**Tuning the mean nearest-neighbour distance of SnBiSbTe4 (single layer) by biaxial strain in its plane**

For SnBiSbTe4 (single layer), the biaxial strain in its plane that gives a mean nearest-neighbour distance of 3.0599 Å, within 0.0020 Å, is sought with PBEsol calculations in VASP 6.6.1. Runs can be made at -1.5, 0, +1.5 and +3 % and at no other settings.

The search starts at +3 % and gets 3.0889 Å. Because stretching a crystal usually moves its atoms apart, a value that is too high points to +1.5 %. That setting gives 3.0737 Å. A linear estimate from the last two runs puts the target near +0.1 %. The closest setting, 0 %, yields 3.0590 Å. The result lies within tolerance, and the search is complete after three runs.